This search addresses the biaxial strain in the (001) plane at which SiO2 (C2) attains a volume per atom of 17.308 Å³ (tolerance 0.040 Å³), using VASP at the PBE level. Only the settings -2, -1, 0, +1 and +2 % were accessible to the calculations.

At +2 %, a value of 17.932 Å³ is obtained.

0 % was tried next, because the value so far was too high and stretching a crystal usually gives it more volume. It gave 17.506 Å³.

A straight line through the last two runs reaches the target at about -0.9 %. The nearest available setting, -1 %, gives 17.289 Å³.

The result falls within the tolerance, and the search was terminated at this point.